The maximum zone-centre phonon frequency without LO shift of AlIn3P4 (P-43m) was to be brought to 408.32 cm⁻¹, within 1.00 cm⁻¹, by choosing the strain along [111] under uniaxial stress. Each run used r2SCAN in the unnamed code. Runs were possible only at -3, -2, -1 and 0 %.

The search started at 0 %, which gave 393.87 cm⁻¹.

Run 1, at the end of the range, fell short of the target. The search therefore continued on the one remaining side with −2 %, which gave 408.75 cm⁻¹. The tolerance was met at this point, and the search for 408.32 cm⁻¹ was complete.